**Finding a crystal with a set band gap among crystals of space group R3m**

Goal: find among 10 crystals of space group R3m a crystal whose band gap is 2.986 eV, within 0.090 eV. Each candidate was calculated separately with r2SCAN in the unnamed plane-wave code.

Each candidate's formation energy had been calculated earlier. These values are given below.

| candidate | formation energy (eV/atom) |
|---|---|
| B4AsP3 | -0.3751 |
| In4AsP3 | -0.3751 |
| MgZnO2 | -2.2271 |
| MgZnSe2 | -1.1427 |
| VSiC2 | -0.0387 |
| MgZnS2 | -1.3167 |
| WSiC2 | 0.2445 |
| MoSiC2 | 0.2183 |
| Al4AsP3 | -0.7140 |
| Ga2In2AsN3 | -0.1684 |

Earlier results had shown that, for crystals of space group R3m, the formation energy and band gap mostly move in opposite directions, a higher formation energy going with a smaller band gap. This informed the choice.

For Al4AsP3, the first candidate, the result was 1.682 eV. Too low. The next candidate, MgZnSe2, had a lower formation energy of -1.1427 eV/atom and came out at 2.241 eV. The result fell short of the target, so we went to MgZnS2, whose formation energy of -1.3167 eV/atom is lower. It gave 3.012 eV. This was the crystal we were looking for, so the search ended after three runs.